There are 13 crystals that contain tin to choose from. The aim is a band gap of 3.178 eV, within 0.090 eV. Candidates are calculated one after the other with SCAN in VASP.

The mean nearest-neighbour distance of every candidate is known from earlier calculations. It is shown below.

\begin{tabular}{lr}
\hline
candidate & mean nearest-neighbour distance (Å) \\
\hline
SiGeSn2Se4S4 (C2) & 2.27 \\
Sc2Au2GeSn (P-4m2) & 2.72 \\
InAgSn (half-Heusler) & 2.92 \\
ZrSnO3 (cubic perovskite) & 2.24 \\
SnBr2 (rutile) & 2.96 \\
AgAu2Sn (F-43m) & 2.90 \\
Si4Ge5Sn (I-4m2) & 2.43 \\
Li2CdSn (P-6m2) & 2.64 \\
TiSnPb2O6 (P4/mmm) & 2.13 \\
SnSiO4 (I4\_1md) & 1.81 \\
Si4Ge5Sn (Imm2) & 2.42 \\
Sc4Au4Ge3Sn (P-43m) & 2.69 \\
InNiAuSn (P3m1) & 2.60 \\
\hline
\end{tabular}

Earlier results for crystals that contain tin help here. In them, mean nearest-neighbour distance and band gap mostly move in opposite directions. The choice of candidate follows from this.

1. First, Sc4Au4Ge3Sn is calculated. Its band gap is 0.477 eV.
2. The value is too low. We therefore choose a crystal with a smaller mean nearest-neighbour distance. That crystal is SnSiO4, with 1.81 Å. It gives 3.216 eV.

The search is complete. SnSiO4 reaches 3.216 eV, within the tolerance.